Which of 11 crystals that contain copper has a shear modulus of 59.5 GPa, within 2.0 GPa? The shear modulus is calculated with MACE-MPA-0 in MACE, one candidate at a time.

Previous work has computed the volume per atom for each candidate. The table collects these values.

| candidate | structure | volume per atom (Å³) |
|---|---|---|
| Ba2LaNbCu2O8 | P4/mmm | 14.10 |
| YInCu2O4 | P-3m1 | 15.25 |
| GaInCu2O4 | P2/m | 12.90 |
| CoNiCu | C2 | 11.26 |
| Ti2AlCu | Pmmm | 15.25 |
| NbCu3S4 | P-43m | 21.35 |
| CeGdCuO4 | Cmcm | 13.21 |
| TaNbCu2O6 | R-3 | 11.47 |
| Co3Cu2Ru | P3m1 | 11.86 |
| Al4GaCuO8 | F-43m | 9.73 |
| ZrCu2Ag | Heusler | 16.08 |

Past calculations on crystals that contain copper point to a trend. A larger volume per atom mostly comes with a lower shear modulus. This guides the choice of candidates.

The first candidate is YInCu2O4. Its shear modulus comes out at 34.0 GPa. The result falls short. We turn to a crystal with a smaller volume per atom: CoNiCu, at 11.26 Å³. Its result is 82.1 GPa. The last two results define a straight line. It reaches the target at a volume per atom of roughly 13.13 Å³. CeGdCuO4, at 13.21 Å³, is the nearest candidate left, and it gives 57.6 GPa. This crystal is the one the search was looking for.